A series of PBE calculations in the unnamed code was undertaken to establish the biaxial strain in the plane normal to [001] at which the volume per atom of GaCuSe2 (chalcopyrite) lies within 0.02 Å³ of 22.93 Å³. The available settings are limited to 0, +0.75, +1.5 and +2.25 %, and calculations at intermediate values are not possible.

The initial run was made at 0 % and produced 22.64 Å³.

Because stretching a crystal usually gives it more volume, a value that is too low indicates which side of the range to pursue. The run at +1.5 % was chosen on that basis and yields 22.93 Å³.

This lies within the tolerance of the target, and the search is concluded after two runs.